# Selecting among crystals that contain tin by band gap

Among 15 crystals that contain tin, one with a band gap of 1.9 eV, within 0.2 eV, is wanted. Calculations with HSE06@PBE in GPAW treat one candidate at a time. The crystal structures had been relaxed beforehand with a different method, PBE. The candidates and their known mean atomic masses appear in the table.

\begin{tabular}{lr}
\hline
candidate & mean atomic mass (u) \\
\hline
Si2GeSnO8 (Immm) & 31.29 \\
SrSnO3 (P4/mbm) & 50.87 \\
BaHf2SnO6 (Pmm2) & 70.90 \\
SnPTe3 (P2\_1/c) & 106.50 \\
Sn4TeSeS6 (Cm) & 72.81 \\
Sn3Se2O4 (C2) & 64.23 \\
Ba2SnS4 (Ama2) & 74.52 \\
CdW2SnO8 (P2) & 60.57 \\
ZnSnPb6Te8 (P2/m) & 153.01 \\
MgAl2SnO6 (R32) & 29.30 \\
Si2GeSnO8 (R3m) & 31.29 \\
Si2Ge3Sn (Imm2) & 65.46 \\
CsTlSnF6 (P3m1) & 63.33 \\
SiGe2Sn3C6 (Cm) & 50.13 \\
K2Sn2O3 (R-3m) & 51.94 \\
\hline
\end{tabular}

Among crystals that contain tin, a higher mean atomic mass has in earlier results mostly gone together with a smaller band gap. The search draws on this tendency.

For Si2Ge3Sn, the first candidate, the calculation yields 0.8 eV.

Since the value is too low, the next candidate should have a lower mean atomic mass. For SiGe2Sn3C6 (50.13 u), the result is 1.9 eV.

This value is close enough to the target of 1.9 eV. The search among the crystals ends here.